# Searching crystals that contain lanthanum for a target density of states near the Fermi level

Question: which of 12 crystals that contain lanthanum reaches a density of states near the Fermi level of 0.339 states/eV per atom, within 0.040 states/eV per atom? I answer it one calculation at a time, with PBE in SIESTA. I relaxed all crystal structures with PBEsol before these calculations.

The table gives the known mean atomic mass of every candidate.

```
candidate  structure  mean atomic mass (u)
LaTi2SbO6         Cm                 45.24
La3Hg       P6_3/mmc                154.33
La2AlRuO6       I4/m                 50.19
La3Sn7          Cmmm                124.77
BaLaFe2O6        R32                 48.39
La2Bi         I4/mmm                162.27
LaPd2Si         R-3m                 94.96
LaScFe2O6        R32                 39.16
LaMg4Si3      P4/mmm                 40.05
LaCu2Si2      I4/mmm                 64.43
LaMg2Mn       P4/mmm                 60.61
La2MgNi2      P4/mbm                 83.90
```

Previous results for crystals that contain lanthanum link mean atomic mass and density of states near the Fermi level. Those with a higher mean atomic mass mostly have a higher density of states near the Fermi level, and I choose on that basis.

1. La2Bi comes first. It gives 1.326 states/eV per atom.
2. Too high. Moving to a lower mean atomic mass, the next choice is La2AlRuO6 (50.19 u), which yields 0.429 states/eV per atom.
3. That is above the target. Next is LaMg4Si3, with a lower mean atomic mass of 40.05 u. Result: 0.301 states/eV per atom.

This crystal fits, which ends the search.